The Young's modulus of 11 crystals that contain antimony is calculated one candidate at a time, with MACE-MPA-0 in MACE, until one comes within 2.00 GPa of 46.55 GPa. The candidates and their mean nearest-neighbour distances, taken from earlier calculations, are as follows.

| candidate | mean nearest-neighbour distance (Å) |
|---|---|
| In4Sb3As (P-43m) | 2.7714 |
| AlGa4BSb6 (Cm) | 2.5560 |
| Ba4ScTa2SbO12 (P4/mmm) | 2.2029 |
| Ga3BiSbP (Cm) | 2.4986 |
| SrTiNi2Sb2 (R3m) | 2.5738 |
| Sr4BiSb (Cmmm) | 3.4427 |
| Al4SbAsP2 (R3m) | 2.4253 |
| Al3Ga2InSb6 (Pm) | 2.6940 |
| EuCd2SbAs (P3m1) | 2.8950 |
| Ga4SbAsP2 (R3m) | 2.4352 |
| GaB5Sb5As (Cm) | 2.2628 |

The choice was guided by a trend found in earlier results for crystals that contain antimony: where the mean nearest-neighbour distance is larger, the Young's modulus is mostly lower.

1. The search begins with Al3Ga2InSb6, which gives 61.21 GPa.
2. This result is too high, so a crystal with a larger mean nearest-neighbour distance is taken next: In4Sb3As, with 2.7714 Å. It gives 46.91 GPa.

This crystal is therefore the one sought.